There are 8 crystals that contain carbon to choose from. We look for one with a formation energy of 0.3567 eV/atom, within 0.0500 eV/atom, calculating one candidate at a time with PBEsol in GPAW. For each candidate, the volume per atom is already known from previous calculations. The table below shows these values.

| candidate | structure | volume per atom (Å³) |
|---|---|---|
| Zr6C5N | P-31m | 12.516 |
| ZrAlInC | P-6m2 | 16.420 |
| TaNb2C3 | P-6m2 | 12.860 |
| MgGeSeC | R3m | 19.426 |
| KIn2AsC | P4mm | 25.656 |
| WMo2C3 | Cm | 10.188 |
| Hf2TiC2N | P3m1 | 11.322 |
| Ta2NbC3 | Immm | 10.967 |

Earlier work on crystals that contain carbon shows a common tendency. Those with the larger volume per atom mostly also have the higher formation energy. The next candidate is chosen with this in mind.

We begin with WMo2C3, which gives −0.2319 eV/atom.

Too low a result points to a crystal with a larger volume per atom. The choice is ZrAlInC, with 16.420 Å³. It yields −0.3005 eV/atom.

With ZrAlInC, the search moves away from the target. The volume per atom clearly does not account for everything. We proceed nonetheless. The next candidate, MgGeSeC, has a larger volume per atom of 19.426 Å³, since the last result was too low. It gives 0.3429 eV/atom.

With this result the target is met within the tolerance. This crystal is the answer, and the search took three runs.